# Tuning the density of In2AsP (Cm) by share of In replaced by Al

Search over share of In replaced by Al for In2AsP (Cm). Goal: density = 2.964 g/cm³ within 0.100 g/cm³. Runs: PET-OMat-S, UPET 0.3.1. Runs are available only at 0, 16.7, 66.7, 83.3 and 100 %.

At 0 %: 4.970 g/cm³.

Result of the first run is above the target. That run already sat at the limit of the range, so the search can only move one way. 66.7 % gives 3.792 g/cm³.

Right direction, not far enough. Next at 83.3 %: 3.408 g/cm³.

The last step helped but did not reach the target, so 100 % is next. It gives 2.994 g/cm³.

This is within the tolerance around the target of 2.964 g/cm³, so the search ends here after four runs.